Out of 11 crystals of space group Imm2, we want the one with a minimum direct gap of 4.2 eV, within 0.2 eV. Calculations use WC in GPAW 26.7.0 and treat one candidate at a time. The crystal structures had been relaxed with PBEsol before these calculations.

For each candidate we already have the mean atomic mass, which is shown here.

```
candidate    mean atomic mass (u)
LaYAl2O6                    37.78
Zn2BeS3                     39.33
Al2GaIn2As5                 72.79
Zn2CdS3                     56.56
LaLuAl2O6                   46.38
AlGaInSb3                   96.13
Cd4HgS5                     81.05
Al2GaIn2Sb5                 96.21
Cd3Se2S                     87.87
Si2SnPbO8                   42.51
Al2GaIn2P5                  50.82
```

For crystals of space group Imm2, earlier results suggest a simple rule: a higher mean atomic mass usually means a smaller minimum direct gap. We let this rule steer the search.

We start with Cd3Se2S and obtain 0.6 eV. With the value too low, the next choice is LaYAl2O6, which has a lower mean atomic mass of 37.78 u and gives 4.1 eV. We have found the crystal we were looking for, after two runs.